Using UPET with PET-OMAD-S, we search for the pressure that gives Cs2TiBr3Cl3 (R3m) a volume per atom of 25.918 Å³, accepting any result within 0.300 Å³ of this value. Within the present set of calculations, the setting can take only the values 0, 1.5, 3 and 4.5 GPa, and values in between are not accessible.

Starting at 0 GPa, we obtain 31.506 Å³. As the current result is too high and pressure lowers the volume per atom, the search continues on the side this indicates, with 1.5 GPa. That run gives 28.611 Å³. A straight line through the last two runs reaches the target at about 2.9 GPa. The nearest available setting is 3 GPa, and there the calculation gives 26.954 Å³. Drawing a straight line through the two most recent results, we estimate that the target is reached near 3.9 GPa. We therefore run at 4.5 GPa, the closest available setting, and obtain 25.783 Å³. Since this falls inside the tolerance, the search ends, after four runs in total.

The complete sequence of runs, from the first to the last, is given in the following table.

```
pressure (GPa),volume per atom (Å³)
0,31.506
1.5,28.611
3,26.954
4.5,25.783
```